**Finding the pressure that gives ReMoS4 (P-3m1) a chosen volume per atom**

This section finds the pressure at which ReMoS4 (P-3m1) has a volume per atom of 17.433 Å³, within 0.030 Å³. The runs use r2SCAN+D3(BJ) in VASP. Runs are available only at 0, 0.5, 1 and 1.5 GPa.

At 0 GPa, the first run gives 17.770 Å³. So far the value is too high. It is known that pressure lowers the volume per atom. The search therefore moves to 0.5 GPa, which gives 17.583 Å³. A straight line through the last two points crosses the target at about 0.90 GPa. The run at 1 GPa, the nearest setting, gives 17.417 Å³. This is within the tolerance. The search ends here.